Search among 14 crystals that contain indium for an effective electron mass of 0.327 mₑ within 0.009 mₑ, calculating one candidate at a time with LAK in VASP 6.6.1. Relaxation of the structures was done earlier, with PBEsol. The table gives the minimum direct gap of each candidate, taken from earlier calculations.

<table>
<tr><th>candidate</th><th>structure</th><th>minimum direct gap (eV)</th></tr>
<tr><td>GaInN2</td><td>R-3m</td><td>1.66</td></tr>
<tr><td>InTl2I3</td><td>Cmmm</td><td>1.88</td></tr>
<tr><td>InAlN2</td><td>R3m</td><td>1.58</td></tr>
<tr><td>In3AsP2</td><td>Cm</td><td>1.22</td></tr>
<tr><td>AlGa6InN8</td><td>Cm</td><td>2.31</td></tr>
<tr><td>AlGaInAs3</td><td>P3m1</td><td>1.01</td></tr>
<tr><td>In2Sb2Te3S3</td><td>Cm</td><td>0.96</td></tr>
<tr><td>AlIn4As3N2</td><td>C2</td><td>0.31</td></tr>
<tr><td>Al3In2SbAs4</td><td>R3m</td><td>1.19</td></tr>
<tr><td>NaInO2</td><td>R-3m</td><td>2.96</td></tr>
<tr><td>AlIn2AsP2</td><td>I-4m2</td><td>1.92</td></tr>
<tr><td>Y2InN3</td><td>Immm</td><td>2.31</td></tr>
<tr><td>GaIn2P3</td><td>Cm</td><td>1.78</td></tr>
<tr><td>In2SiGeO7</td><td>Cm</td><td>3.47</td></tr>
</table>

In earlier results for crystals that contain indium, the effective electron mass is mostly larger when the minimum direct gap is larger. This is used to pick candidates.

1. Beginning with AlGa6InN8, the result is 0.206 mₑ.
2. That is too low, so the next candidate has a larger minimum direct gap: In2SiGeO7, with 3.47 eV. It gives 0.324 mₑ.

That meets the target. The search ends with this crystal after two runs.